# Finding a given band gap among crystals of space group Pm

This entry searches 13 crystals of space group Pm for one whose band gap is 2.343 eV to within 0.100 eV. Candidates are calculated one after another with HSE06@PBE, using GPAW. The geometries are taken from an earlier relaxation carried out with PBE. The following table lists the candidates with the mean atomic mass of each, taken as known.

| candidate | mean atomic mass (u) |
|---|---|
| Mg2ZnCdS4 | 44.33 |
| In4TeS3 | 85.38 |
| Al5GaSb4AsP | 66.46 |
| YGa3N4 | 44.26 |
| ZrMoO5 | 38.17 |
| Zn8SeS7 | 51.65 |
| In3BP4 | 59.90 |
| Al4SbAs2P | 51.31 |
| Li6MoSiO8 | 18.35 |
| Al3GaB2P6 | 29.84 |
| CsK3Ag2Bi2 | 110.49 |
| TaSbS5 | 66.14 |
| Lu2SiGeO7 | 51.15 |

Earlier results for crystals of space group Pm point to a tendency for the band gap to be smaller when the mean atomic mass is higher, and the search makes use of this.

First to be calculated is In4TeS3, which comes out at 1.595 eV.

As the result is too low, the search moves to a lower mean atomic mass and takes Al5GaSb4AsP (66.46 u), which comes out at 1.053 eV.

The rule of thumb fails for Al5GaSb4AsP, whose result lies further from the target than before. Evidently the mean atomic mass is not the only factor, and the search proceeds. Since the result lies below the target, the next candidate should have a lower mean atomic mass. The crystal YGa3N4, with 44.26 u, gives 2.304 eV.

The result lies within the allowed deviation from the target, and this crystal ends the search.